# Screening crystals that contain indium for a target band gap

Here the candidates are 11 crystals that contain indium, and the target is a band gap of 0.587 eV within 0.050 eV. We compute it with PBE in CP2K for one crystal at a time. Earlier calculations give the volume per atom of each candidate, as listed in the table below.

| candidate | structure | volume per atom (Å³) |
|---|---|---|
| AlIn2N3 | P3m1 | 14.30 |
| GaInO3 | R32 | 11.76 |
| Sc2AlIn2N5 | R3m | 11.59 |
| In4BAs2P3 | R3m | 24.98 |
| Y2GaInN4 | P-42m | 16.20 |
| GaInAsN | P3m1 | 19.90 |
| Al2InBN4 | Cm | 10.64 |
| NbInNi2 | P4/mmm | 15.55 |
| GaIn2P3 | P3m1 | 24.75 |
| In4BiAsP2 | R3m | 30.67 |
| In4As3P | Amm2 | 29.10 |

Among crystals that contain indium, a larger volume per atom has so far mostly gone with a smaller band gap. This guides the choice of the next candidate.

For NbInNi2, the first crystal we calculate, the band gap is 0.000 eV. As the value falls short of the target, the next candidate is chosen with a smaller volume per atom. This is Al2InBN4 (10.64 Å³), which yields 1.727 eV. From the last two results, a linear estimate gives a volume per atom of about 13.88 Å³. Among the crystals not yet calculated, AlIn2N3 is closest with 14.30 Å³. Its result is 0.236 eV. Drawing a straight line through the last two results, we expect the target at a volume per atom of roughly 13.44 Å³. We take GaInO3 (11.76 Å³) and obtain 1.242 eV. At this point the search has to stop. We were aiming for 0.587 eV, and the rule we followed, together with what the calculations gave, narrows the volume per atom to between 11.76 Å³ and 14.30 Å³. No untried candidate sits in that interval. Of all four runs, the one for AlIn2N3 came nearest, at 0.236 eV.